## The strain along [110] under uniaxial stress at which ZnTe (zinc blende) reaches a target minimum direct gap

Using PBE0 in VASP, we look for the strain along [110] under uniaxial stress at which the minimum direct gap of ZnTe (zinc blende) comes to 2.443 eV, with a tolerance of 0.009 eV. The crystal structures come from an earlier relaxation with PBE. We can only run the calculations at -4.5, -3, -1.5 and 0 %.

We start at 0 % and obtain 2.612 eV. I start at one end of the range, and the result is too high. This leaves settings on one side only. With -3 %, the value becomes 2.515 eV. The last two runs suggest, by a straight line, that the target lies at about -5.2 %. We therefore run at -4.5 %, the closest available choice, and get 2.437 eV. This meets the target of 2.443 eV within the tolerance, and the search finishes after three runs.